The question here is which biaxial strain in the (001) plane brings the minimum direct gap of CsF (rock salt) to 6.12 eV within 0.01 eV, and we address it with r2SCAN in GPAW. Because the runs could be performed only at 0, +0.75, +1.5 and +2.25 %, the search for the wanted value is restricted to these settings.

Starting at 0 %, the calculation returns 6.23 eV. With the first run at a limit of the range and its value too high, the search could move in one direction only. It turned next to +0.75 %, and the result was 6.19 eV.

A straight line through the last two runs reaches the target at about +2.06 %. The nearest available setting is +2.25 %, which gives 6.12 eV. The result falls within the tolerance, which ends the search after three runs.